Target shortest interatomic distance for CdSe (wurtzite): search over the uniaxial strain along z

Sought is the uniaxial strain along z at which CdSe (wurtzite) has a shortest interatomic distance of 2.623 Å (within 0.001 Å). Calculations with PBEsol in the unnamed code are used for this. Only the settings -3, -2.4, -1.8, -1.2, -0.6 and 0 % can be used for the runs.

A starting run at 0 % yields 2.633 Å. Because stretching a crystal usually moves its atoms apart, a value that is too high indicates on which side the next setting should lie. The setting -1.8 % was taken and yielded 2.618 Å. From a straight line through the last two results, the target is expected near -1.20 %. The run is made at -1.2 % and gives 2.623 Å. The target of 2.623 Å is reached within the tolerance. No further settings were tried.

The runs are summarised below in the order in which they were made.

\begin{tabular}{lr}
\hline
strain (\%) & shortest distance (Å) \\
\hline
0 & 2.633 \\
-1.8 & 2.618 \\
-1.2 & 2.623 \\
\hline
\end{tabular}